**Pressure and the volume per atom of MoPBr (P-6m2)**

For MoPBr (P-6m2), the aim is a volume per atom of 17.58 Å³ within 0.07 Å³, reached by varying the pressure. The runs use PBE+D3(BJ) in VASP 6.6.1. Calculations are available only at the settings 0, 1.5, 3 and 6 GPa.

The search begins at 0 GPa, where the result is 17.81 Å³. It is known that pressure lowers the volume per atom. As the result so far is too high, the search moves to 3 GPa, where the value is 17.14 Å³. The last two runs, joined by a straight line, point to roughly 1.0 GPa. At 1.5 GPa, the closest setting that can be used, the result is 17.45 Å³. No available setting meets the target within the tolerance. The target of 17.58 Å³ lies between the results for the neighbouring settings 0 GPa and 1.5 GPa, but neither result is close enough. The nearest is 1.5 GPa, with 17.45 Å³, and a linear interpolation between the two reaches the target at about 1.0 GPa.